We want to find the biaxial strain in the (001) plane that brings the band gap of InS (C2/m) to 0.84 eV, with a tolerance of 0.02 eV, using PBE+D3(BJ) calculations in VASP. Only the settings -1, -0.5, 0, +0.5 and +1 % are open to calculation, so the search proceeds over this list alone.

We begin at +0.5 % and obtain 0.65 eV.

We are below the target and do not yet know the direction to move in, so we calculate at -0.5 % as well and get 0.84 eV.

That is close enough to 0.84 eV to meet the tolerance, and the search is therefore finished.